Here we search for one setting. What thickness of a film with (101) faces brings the net spin moment per atom of FeSn2 (I4/mcm) to 0.786 μB? We accept any result within 0.004 μB. The runs use VASP with r2SCAN. All structures had already been relaxed with PBEsol. The calculations here used those structures. The answer must come from the settings we can actually run. Those are 4.1, 6.1, 8.1 and 10.2 Å, and only those.

We begin with a run at 4.1 Å. It returns 0.811 μB. The first run sat at the edge of the available settings. Its result was too high, so every remaining candidate lies on one side. We try 8.1 Å and get 0.758 μB. Now the target is bracketed. It falls between the values at 4.1 Å and 8.1 Å. We run at 6.1 Å, in between. The result is 0.784 μB. That is within the tolerance, so the search ends.